# Searching films with (101) faces for a target work function

One candidate at a time, calculations with PBEsol in GPAW determine the work function until one of 10 films with (101) faces gives 3.95 eV within 0.03 eV. The following table gives the mean nearest-neighbour distance of each candidate from earlier calculations.

```
candidate       crystal structure                    film  mean nearest-neighbour distance (Å)
SrNi2Ge2(101)              I4/mmm                   7.7 Å                                 2.42
CsFe2As2(101)              I4/mmm                   3.6 Å                                 2.56
ZrGeSb(101)                P4/nmm                   3.5 Å                                 2.72
WSi2(101)                  I4/mmm                  11.9 Å                                 2.56
Co2B(101)                  I4/mcm                   7.9 Å                                 2.05
Al4CuRu(101)               P4/mmm                  13.4 Å                                 2.47
In(101)                    I4/mmm                  13.5 Å                                 3.26
SrCo2Ge2(101)              I4/mmm                   3.7 Å                                 2.42
SrCo2As2(101)              I4/mmm                   7.4 Å                                 2.43
BaZn2BiAs(101)                  –  8 Å, Bi at the surface                                 2.68
```

For films with (101) faces, earlier results link a larger mean nearest-neighbour distance to a smaller work function in most cases. The choice of the next candidate follows this trend.

The first candidate is SrCo2As2(101). Its work function is 4.03 eV.

Since the value lies above the target, the search picks Al4CuRu(101), whose mean nearest-neighbour distance of 2.47 Å is larger. It gives 4.33 eV.

Contrary to the rule of thumb, the value for Al4CuRu(101) lies further from the target, so other factors besides the mean nearest-neighbour distance play a part. Since the value lies above the target, the search picks ZrGeSb(101), whose mean nearest-neighbour distance of 2.72 Å is larger. It gives 4.19 eV.

The last two results, joined by a straight line, point to a mean nearest-neighbour distance of about 3.15 Å. In(101) (3.26 Å) lies nearest and gives 3.96 eV.

This matches the target of 3.95 eV, and the search ends after four runs.